### Which of the crystals that contain yttrium has the wanted entropy at 298 K: work so far

Among 15 crystals that contain yttrium, we want one with an entropy at 298 K of 49.48 J/(K·mol of atoms), accepting a deviation of up to 1.00 J/(K·mol of atoms). The candidates are run one by one with PBEsol in Quantum ESPRESSO.

Below is the mean atomic mass of each candidate, which is available before any of the new calculations.

| candidate | structure | mean atomic mass (u) |
|---|---|---|
| YAsO4 | I4_1/amd | 38 |
| Y2AgAu | Heusler | 121 |
| LiYSe2 | R-3m | 63 |
| Y2O3 | P-3m1 | 45 |
| Y2SbP | P4/mmm | 83 |
| YScAlN3 | P3m1 | 34 |
| LaYS2 | P4/mmm | 73 |
| YPd2Pb | Heusler | 127 |
| YPt3 | Cu3Au type | 169 |
| YAg | CsCl type | 98 |
| YPb3 | Cu3Au type | 178 |
| YGe | Cmcm | 81 |
| Y3Mg2Tl | P-3m1 | 87 |
| Y2ZnCu | Heusler | 77 |
| YAl | CsCl type | 58 |

Earlier results for crystals that contain yttrium show that those with a higher mean atomic mass mostly have a higher entropy at 298 K. We use this to guide the choice of candidates.

The search begins with YAg, with an entropy at 298 K of 47.08 J/(K·mol of atoms).

Too low. We therefore moved to a higher mean atomic mass and took Y2AgAu, with 121 u. It yields 48.97 J/(K·mol of atoms).

With this value inside the tolerance, the search is complete and this crystal is the answer.